# Control of mean nearest-neighbour distance in Au (bcc) by share of Au replaced by W

Problem: determine the share of Au replaced by W that gives Au (bcc) a mean nearest-neighbour distance of 2.739 Å ± 0.004 Å. Method: AM05, as run in SIESTA 5.4.2. The setting can take only the values 0, 25, 50, 75 and 100 %, and each run uses one of these.

We begin at 25 %, which yields 2.779 Å. The value is above the target. Since a single point gives no direction, a second run follows at 50 %. It gives 2.761 Å.

From a linear estimate based on the last two runs, the target should be reached at roughly 81 %. The nearest available setting is 75 %, so the next run is made there. It gives 2.751 Å. The direction was right, but the value is still short of the target. A run further along, at 100 %, gives 2.731 Å. Results for the neighbouring settings 75 % and 100 % enclose the target of 2.739 Å, but no available setting lies within the tolerance. The best result is that of 100 %: 2.731 Å. A linear estimate places the target at about 90 %.